**Biaxial strain in the (001) plane needed for a given density in Ni3Cu5 (Cm)**

For Ni3Cu5 (Cm), the aim is to locate the biaxial strain in the (001) plane at which the density equals 8.65 g/cm³ within 0.01 g/cm³. The runs below were done with EAM in LAMMPS 22 Jul 2025. Calculations for this entry are available only at 0, +0.75, +1.5 and +2.25 %.

The opening run is made at 0 % and comes out at 8.81 g/cm³. So far the result is too high. It is known that stretching a crystal usually lowers its density, so +1.5 % is the natural next step, and it gives 8.70 g/cm³.

Taking a straight line through the previous two runs, the target falls at about +2.18 %, and the closest setting that can be used, +2.25 %, produces 8.65 g/cm³. The result lies within the allowed deviation from the target, so the search ends after three runs.